**Choosing the share of As replaced by P at which BePbAs2 (R3m) attains a required mean nearest-neighbour distance**

This section looks for the share of As replaced by P at which the mean nearest-neighbour distance of BePbAs2 (R3m) comes to 2.403 Å (to within 0.005 Å). The calculations use r2SCAN in the unnamed code. Calculations can be run only at the following settings: 0, 25, 50, 75 and 100 %.

The first run, at 50 %, gives 2.383 Å. Too low, then. Since one run alone does not indicate the direction, we make a second at 0 % and obtain 2.415 Å. The last two points, joined by a straight line, reach the target at about 19 %. The closest available setting, 25 %, gives 2.401 Å. Since this is close enough to 2.403 Å, the search ends at this point.